For Ba2YInSe5 (Cmc2_1), I want to know at which biaxial strain in the (001) plane the density equals 5.39 g/cm³ to within 0.01 g/cm³. I run GPAW with PBEsol at a series of settings to find out. My runs are restricted to 0, +1.5, +3 and +4.5 %.

At 0 % I get 5.55 g/cm³.

The value so far was too high. Since stretching a crystal usually lowers its density, I moved to +3 %, on the side this points to, and obtained 5.39 g/cm³.

This meets the target within the tolerance, so I concluded the search after two runs.